This search looks for the biaxial strain in its plane that brings the ionisation energy of LiBr (single layer) to 7.059 eV, within 0.008 eV, using PBEsol in SIESTA. We can run at 0, +0.8, +1.6 and +3.2 %, nothing in between.

A first calculation at 0 % yields 7.220 eV. The first run used an extreme setting and gave a value that is too high, so only settings on one side remain. Next is +1.6 %, which gives 7.135 eV. The last two runs give a linear estimate of about +3.03 %. Nearest available: +3.2 %, with 7.055 eV. Target reached within the tolerance after three runs, so no further runs are needed.